**Finding the biaxial strain in the (001) plane that gives HgO (Pnma) a chosen density**

Calculations with HSE06+D3 in VASP are used to find the biaxial strain in the (001) plane at which the density of HgO (Pnma) comes to 10.562 g/cm³, within 0.020 g/cm³. The choice is limited to -2, -1, 0, +1 and +2 %, since these are the only settings at which runs can be made.

Starting at +2 %, the calculation gives 10.205 g/cm³. It is known that stretching a crystal usually lowers its density. As the value obtained so far is too low, the search moves to +1 %, and the result there is 10.332 g/cm³. A straight line through the last two runs reaches the target at about -0.8 %. The nearest available setting is -1 %, which gives 10.554 g/cm³. This is within the tolerance of the target, so the search ends after three runs.